# Screening crystals of space group I4/mmm for a target transverse speed of sound

The task is to find, among 8 crystals of space group I4/mmm, one with a transverse speed of sound of 3.58 km/s, within 0.07 km/s. Candidates are calculated one after another with HSE06 in the unnamed plane-wave code. From earlier calculations we already know the mean nearest-neighbour distance of every candidate, as the following table shows.

```
candidate,mean nearest-neighbour distance (Å)
Zr3C2N,2.31
Nb2Ru,2.75
Al4Co2RhRu,2.50
NbAl5Ni2,2.48
Hf3C2N,2.29
V2In,2.61
Ti3C2N,2.13
NbAl5Ir2,2.59
```

The choice is guided by earlier results for crystals of space group I4/mmm, in which a larger mean nearest-neighbour distance mostly goes with a lower transverse speed of sound.

Zr3C2N is the first candidate. Its result is 5.35 km/s. The value is too high. V2In, whose mean nearest-neighbour distance is larger at 2.61 Å, comes next and gives 3.55 km/s. The result is within the tolerance, so this is the crystal we were looking for.